**Sc2GaN3 (P-3m1): reaching a set density by adjusting biaxial strain in the (0001) plane**

My target is a density of 5.251 g/cm³ for Sc2GaN3 (P-3m1), with a tolerance of 0.008 g/cm³. I vary the biaxial strain in the (0001) plane and calculate each setting with PET-OMAD-S in UPET. I can only run calculations at the following settings: -1, -0.5, 0, +0.5 and +1 %.

My first calculation was at 0 %. The result is 5.287 g/cm³. The value so far was too high. Since stretching a crystal usually lowers its density, I moved to +0.5 %, on the side this points to, and obtained 5.248 g/cm³. With that, the target of 5.251 g/cm³ is met within the tolerance, after two runs in total.